The aim was to find, among 12 films that contain oxygen, a crystal whose minimum direct gap equals 4.45 eV to within 0.10 eV. Each candidate was calculated in turn using r2SCAN in the unnamed code.

Prior calculations have established the mean nearest-neighbour distance of all the candidates, and we summarise them as follows.

| candidate | crystal structure | film | mean nearest-neighbour distance (Å) |
|---|---|---|---|
| InBiO3(11-20) | R3c | 8.8 Å | 2.1129 |
| LaBiTeO2(100) | I4mm | 4.0 Å | 2.3461 |
| SiO2(001) | P4_12_12 | 10.6 Å | 1.5866 |
| CoAgO2(11-20) | R-3m | 8.5 Å | 1.9140 |
| BaMoO4(001) | I4_1/a | 6.3 Å | 1.9251 |
| SrZnO2(010) | Pnma | 8.3 Å | 2.0241 |
| HfCdO3(11-20) | R3c | 5.5 Å | 2.0287 |
| Al2SiGeO7(010) | Cm | 11.8 Å | 1.7059 |
| TaInO4(001) | P2/c | 10.4 Å | 1.9368 |
| CO2(100) | P4_12_12 | 6.0 Å | 1.2875 |
| PbSeO3(001) | P2_1/m | 12.8 Å | 1.8630 |
| TiGeO4(010) | Cmmm | 9.6 Å | 1.8767 |

Earlier data for films that contain oxygen suggest that the mean nearest-neighbour distance and the minimum direct gap vary in opposite directions: where the mean nearest-neighbour distance is larger, the minimum direct gap is mostly smaller. The choice of candidates followed this pattern.

The search started with PbSeO3(001), yielding 3.86 eV. Since the value was too low, Al2SiGeO7(010) was calculated next, its mean nearest-neighbour distance of 1.7059 Å being smaller. The result was 3.77 eV. The calculation for Al2SiGeO7(010) moved the result in the wrong direction, showing that other factors besides the mean nearest-neighbour distance play a part. The search went on. Since the value was too low, SiO2(001) was calculated next, its mean nearest-neighbour distance of 1.5866 Å being smaller. The result was 4.45 eV. As the value lies within the tolerance, this is the crystal sought, found after three runs.